For TiAl3 (I4/mmm), the Drude plasma energy should be 4.197 eV, within 0.009 eV. Which biaxial strain in the (001) plane gives this? PBEsol calculations in the unnamed plane-wave code are used to find out. The choice of setting is limited to -0.75, 0, +0.75 and +1.5 %.

At 0 %, the first run gives 4.265 eV. Too high, and one run gives no direction. A second run follows at +0.75 %. It gives 4.192 eV. This is within the tolerance of the target value. We stop here after two runs.